Using SIESTA with PBEsol, I determine at which biaxial strain in the (110) plane the minimum direct gap of AlGa2As3 (P-4m2) is 0.46 eV, to within 0.03 eV. I can run the calculations only at the following settings: 0, +1.5, +3 and +4.5 %.

I begin with a run at 0 % and obtain 0.87 eV. The first run, at the extreme end of the available settings, gave a result that was too high, so only the settings on one side of it remain. I continue with +3 %, which gives 0.45 eV. The result lies within the tolerance. I end the search after two runs. Interpolating between the runs, I would expect exactly 0.46 eV at about +2.93 %.